The question is at which share of S replaced by Se the formation energy of GaAg2BS4 (I-4) comes to -0.296 eV/atom, within 0.010 eV/atom. The runs use LDA in CP2K 2026.2. Runs are possible only at 0, 25, 50, 75 and 100 %.

First run at 25 %. Result: -0.442 eV/atom. Too low. With one run, the way to go is unclear. The second run, at 50 %, gives -0.369 eV/atom. A linear estimate from the last two runs gives about 75 %. The run is made at 75 %, the nearest setting. Result: -0.300 eV/atom. This is within the tolerance. The search ends.